In this section I look for the thickness of a film with (001) faces that brings the density of states near the Fermi level of MoGe2 (Pnma) to 0.30 states/eV per atom, within 0.02 states/eV per atom, with calculations done in GPAW at the PBEsol level. Only the settings 4.3, 8.5, 12.8 and 17.1 Å were available for the runs.

A first run was made at 4.3 Å and gave 0.80 states/eV per atom.

Run one used an end setting and came out too high. That leaves settings on one side only. Next is 8.5 Å, which gives 0.49 states/eV per atom.

The previous step went the right way without getting far enough, and so the next run at 12.8 Å, further on, gives 0.37 states/eV per atom.

Since the last change moved the value the right way but not far enough, I went further to 17.1 Å, where the result is 0.31 states/eV per atom.

As this falls within the allowed deviation from 0.30 states/eV per atom, the search stopped here, having taken four runs in total.